### Finding the share of W replaced by Mo that gives WS2 (single layer) a target ionisation energy

This search asks at which share of W replaced by Mo the ionisation energy of WS2 (single layer) reaches 5.75 eV, within 0.01 eV. PBE calculations in VASP answer it. Runs exist only at the following settings: 0, 25, 50, 75 and 100 %.

The search begins at 0 %, which gives 5.69 eV.

A value that is too low at the outermost setting leaves only one direction open. The search therefore tries 25 % next and obtains 5.75 eV.

With this result inside the tolerance, the search is complete.